A search among crystals of space group Pmm2 for a given formation energy

The search looks among 17 crystals of space group Pmm2 for one with a formation energy of −0.4288 eV/atom ± 0.0800 eV/atom. Candidates are calculated one by one with r2SCAN in VASP. The candidates and their mean nearest-neighbour distances, as obtained in earlier calculations, are as follows.

```
candidate    mean nearest-neighbour distance (Å)
Ti3NbSi2Ge2                                 2.69
TiMo                                        2.68
AlCuAg2                                     2.71
GaBAsN                                      1.83
TiTaCo5Ru                                   2.53
TiNbMo2Si4                                  2.60
K2NbBiO6                                    2.15
Cu2AgPt                                     2.59
Nb7MoN8                                     2.20
LuYZrTa                                     3.10
BaHf2PbO6                                   2.19
Au12Sn3Sb                                   2.86
Ni2Cu3AgSn2                                 2.63
HfWC2                                       2.22
ZrWSiGe                                     2.56
MgCuPI                                      2.45
TaBe2SbAs4                                  2.37
```

Earlier results for crystals of space group Pmm2 show that those with a larger mean nearest-neighbour distance mostly have a higher formation energy. This guides the choice of candidates.

The first candidate is ZrWSiGe, with a formation energy of −0.1588 eV/atom. To bring the value down, MgCuPI is chosen for its smaller mean nearest-neighbour distance of 2.45 Å. It yields −0.3744 eV/atom. This value matches the target of −0.4288 eV/atom within the tolerance, so the search ends with this crystal.